For MoS2 (R3m), the number of layers is varied until the calculated minimum direct gap equals 1.425 eV within 0.010 eV. All runs use rVV10 in the unnamed code. Calculations are available only at the following settings: 1, 2, 3 and 4 layers.

The search begins at 1 layer, which gives 1.625 eV.

With the first run at the limit of the range giving too high a value, the remaining settings all lie on one side of it. Of these, 2 layers is taken next. The result is 1.556 eV.

The last step went in the right direction but not far enough. The next run, at 3 layers, gives 1.489 eV.

As the last step was in the right direction but too small, the setting is advanced to 4 layers. The result is 1.424 eV.

The result agrees with the target of 1.425 eV within the tolerance, so no further runs are needed.